Calculations with PBEsol in the unnamed code, one candidate at a time, should find which of 14 crystals of space group P6/mmm has a longitudinal speed of sound of 3.21 km/s within 0.30 km/s. We know the mean nearest-neighbour distance of each candidate from earlier calculations, and the table shows these values.

```
candidate	mean nearest-neighbour distance (Å)
MgB2	2.0080
GaCo3Ge2	2.3903
Cu3W4	2.4811
TiNbB4	1.9750
Al3Mo4	2.5466
ThCu2	2.6802
ThSi2	2.6197
Mn3Ge2Pb	2.5027
SrPd5	2.7430
In2Ni3Sb	2.5997
SrGa2Au3	2.7655
InNi3Sn2	2.6014
CaPd5	2.7090
ThLaAg4	2.9385
```

Earlier results for crystals of space group P6/mmm show that those with a larger mean nearest-neighbour distance mostly have a lower longitudinal speed of sound, and this guides the choice of the next candidate.

The search starts with In2Ni3Sb, whose longitudinal speed of sound comes out as 4.64 km/s. The result lies above the target. We therefore turn to SrGa2Au3, whose mean nearest-neighbour distance of 2.7655 Å is larger, and obtain 3.39 km/s. That matches the target of 3.21 km/s, and the search stops after two runs.